Target: a minimum direct gap of 4.432 eV for CdCl2 (R-3m), within 0.020 eV. Calculations with r2SCAN in GPAW search over number of layers. Before these calculations, each structure was relaxed with r2SCAN+D3(BJ). Runs can be made at 1, 2, 3 and 5 layers and at no other settings.

A first calculation at 3 layers yields 4.356 eV. That is too low, and one run does not show which way to go. A second run at 5 layers gives 4.285 eV. The value moved away from the target, so the search turns to 2 layers: 4.444 eV. That meets the target of 4.432 eV within tolerance. The search stops here, after three runs.

The table below lists each run in the order it was made.

```json
[
  {"layers": 3, "minimum direct gap (eV)": 4.356},
  {"layers": 5, "minimum direct gap (eV)": 4.285},
  {"layers": 2, "minimum direct gap (eV)": 4.444}
]
```